Goal: find the share of Al replaced by Zn at which TiNbAl6 (C2/m) has a lattice parameter a of 9.4062 Å, give or take 0.0010 Å. Method: PBEsol in VASP. For this check, the available settings are 0, 5.56, 8.33 and 16.67 %, so the answer has to come from one of those.

Run 1 at 16.67 % comes out at 9.4181 Å. First run: an extreme setting, and the value is too high. There is nothing further out in that direction, so the search moves the other way. 8.33 % gives 9.4061 Å. Good enough. The search ends here, after two runs in total. Interpolated, the setting for exactly 9.4062 Å is about 8.40 %.